Using GPAW 26.7.0 with PBE+D3(BJ), we change the biaxial strain in the (0001) plane for GaIn3Se3S (P3m1) until its band gap lies within 0.020 eV of 0.758 eV. Runs can be done only at -2.4, -1.6, -0.8 and 0 %.

A first calculation at -0.8 % yields 0.591 eV.

The result is below the target, and the direction to move is not yet known. A run at -1.6 % gives 0.744 eV. The result is close enough to 0.758 eV, and the search ends here.